Goal: the biaxial strain in the plane normal to [001] that brings the volume per atom of TaSi2 (P6_222) to 14.75 Å³, within 0.06 Å³. Each run is a calculation with r2SCAN in the unnamed plane-wave code. The setup allows runs at -3.38, -1.75, 0, +1.59 and +2.28 %, with no settings in between or beyond these.

I start at 0 %, which gives 14.40 Å³. So far the result is too low. It is known that stretching a crystal usually gives it more volume. That points to +2.28 % as the next setting, and it gives 14.94 Å³. A straight line through the last two runs reaches the target at about +1.48 %. The nearest available setting is +1.59 %, which gives 14.78 Å³. This lies within the tolerance of the target, so the search ends here.